**Estimated Vickers hardness among crystals of space group R3m that contain antimony**

Which of 8 crystals of space group R3m that contain antimony has an estimated Vickers hardness of 6.29 GPa, within 0.10 GPa? Candidates are calculated one after another with PBE in CP2K 2026.2. Earlier calculations give the bulk modulus of each candidate, as listed below.

```
candidate   bulk modulus (GPa)
AlBSb2                   60.66
AlIn3Sb2P2               47.56
Al4Sb3As                 52.39
GaAlSb2                  46.18
InBSbP                   68.41
AlInSbP                  52.39
GaInSbAs                 46.18
InAlSb2                  41.59
```

Among crystals of space group R3m that contain antimony, a higher bulk modulus has mostly gone with a higher estimated Vickers hardness in earlier results, and the search uses this to choose. Al4Sb3As comes first. Its estimated Vickers hardness is 4.77 GPa. The value is below the target. A candidate with a higher bulk modulus, AlBSb2 at 60.66 GPa, gives 6.32 GPa. The search ends here, since this crystal meets the target of 6.29 GPa.